# Which of the crystals of space group I4/mmm that contain iridium has the wanted density of states near the Fermi level

Which of 12 crystals of space group I4/mmm that contain iridium has a density of states near the Fermi level of 1.40 states/eV per atom, within 0.04 states/eV per atom? The density of states near the Fermi level is calculated for one candidate at a time, with PBEsol in Quantum ESPRESSO 7.5. The volume per atom of every candidate is known from earlier calculations. We list them below.

```
candidate,volume per atom (Å³)
Ba2IrO4,15.104
NiCuIr2,12.544
CaIr2As2,18.703
Cu3Ir,12.110
LaIr2Si2,17.235
Co4Ir,11.251
Ta2CuIr,15.049
YIr2Si2,16.145
Ir2Si2Ge,15.800
BaIr2P2,19.457
Rh2IrSn,15.002
Ni2Cu2Ir,11.640
```

Among crystals of space group I4/mmm that contain iridium, a larger volume per atom mostly goes with a lower density of states near the Fermi level. This follows from earlier results and guides the search.

Rh2IrSn is the first candidate. It gives 1.18 states/eV per atom. Too low. A crystal with a smaller volume per atom is next. NiCuIr2 has 12.544 Å³ and gives 1.35 states/eV per atom. A straight line through the last two points suggests a volume per atom of about 11.821 Å³. The candidate left that comes nearest is Ni2Cu2Ir, with 11.640 Å³. It gives 1.41 states/eV per atom. This crystal is the one we looked for. The search ends here.